We screened 9 crystals of space group I-4m2 for a minimum direct gap of 1.422 eV, within 0.100 eV, by calculating one candidate at a time with r2SCAN in VASP. All calculations used structures previously relaxed with PBE. Each candidate is listed below together with its known mean atomic mass.

| candidate | mean atomic mass (u) |
|---|---|
| ZrHfSiGeO8 | 42 |
| LuNbSi2O8 | 38 |
| LaTaSi2O8 | 42 |
| ZrHfGe2O8 | 45 |
| Mg5Te2S3 | 47 |
| AlIn2N3 | 50 |
| Al3SbAs2 | 59 |
| Zn4CdTe5 | 101 |
| LuTaO4 | 70 |

Earlier results for crystals of space group I-4m2 showed that those with a higher mean atomic mass mostly had a smaller minimum direct gap. This trend guided the choice of candidates.

We began with LuNbSi2O8, which gave 3.146 eV. Since the value exceeded the target, the next candidate was chosen with a higher mean atomic mass. The calculation for Al3SbAs2 (59 u) yielded 1.542 eV. This result was too high, so a crystal with a higher mean atomic mass was taken next: LuTaO4, with 70 u, gave 3.465 eV. The calculation for LuTaO4 departed from the rule of thumb and moved the result away from the target, showing that more than the mean atomic mass mattered. We continued the search. Since the value exceeded the target, the next candidate was chosen with a higher mean atomic mass. The calculation for Zn4CdTe5 (101 u) yielded 1.443 eV. The result met the target of 1.422 eV within the tolerance, and this crystal was taken as the one sought.